This page tracks a search: what share of In replaced by Ga brings the lattice parameter b of AlIn2As2P (Imm2) to 12.11 Å, to within 0.03 Å? The calculations use PBEsol in the unnamed code. We can run the calculations only at 0, 25, 50, 75 and 100 %.

The first run, at 75 %, gives 12.02 Å.

The result falls short, and a single run does not tell us which way to move. A run at 50 % gives 12.18 Å. Our runs at 50 % and 75 % enclose 12.11 Å, but both miss it by more than the tolerance, and no setting lies between them. We therefore report 50 % as the closest, with 12.18 Å. A linear estimate places 12.11 Å at about 61 %.